## Setting biaxial strain in the (001) plane so that Co2Mo (cubic Laves) has the wanted density

PET-OMat-S calculations in UPET are used to find the biaxial strain in the (001) plane at which Co2Mo (cubic Laves) has a density of 10.20 g/cm³, to within 0.03 g/cm³. Only the settings -2.4, -1.2, 0, +1.2 and +2.4 % are open for runs.

Initial setting 0 % gives 9.88 g/cm³.

The value so far is too low. Since stretching a crystal usually lowers its density, the next setting is -1.2 %, which gives 10.04 g/cm³.

A straight line through the last two runs reaches the target at about -2.4 %. Nearest available setting: -2.4 %, giving 10.21 g/cm³.

That is near enough to 10.20 g/cm³, so the search ends after three runs.